**Finding a suitable band gap among crystals that contain titanium**

Using r2SCAN0 in the unnamed plane-wave code, we calculate the band gap of 8 crystals that contain titanium one at a time until one reaches 4.61 eV, within 0.07 eV. Earlier calculations give the mean nearest-neighbour distance of each candidate, as listed in the following table.

| candidate | structure | mean nearest-neighbour distance (Å) |
|---|---|---|
| TiSnO4 | I4_1md | 1.957 |
| Ca2TiPtO6 | I4/m | 2.026 |
| TiPdGe | half-Heusler | 2.544 |
| SrCaTiPtO6 | I-4 | 2.046 |
| Sr2TiPtO6 | I4/m | 2.070 |
| Ti2PdPtGe2 | P-4m2 | 2.547 |
| TiPtGe | half-Heusler | 2.558 |
| TiZnCuAgS4 | I-4 | 2.321 |

The choice of candidates is guided by earlier results for crystals that contain titanium, in which a larger mean nearest-neighbour distance usually came with a smaller band gap. For TiZnCuAgS4, the first candidate, the calculated band gap is 2.60 eV. That falls short of the target, which points to a smaller mean nearest-neighbour distance. The next candidate is TiSnO4 (1.957 Å), and it yields 4.62 eV. That crystal meets the target within the tolerance, so the search concludes here, having taken two runs.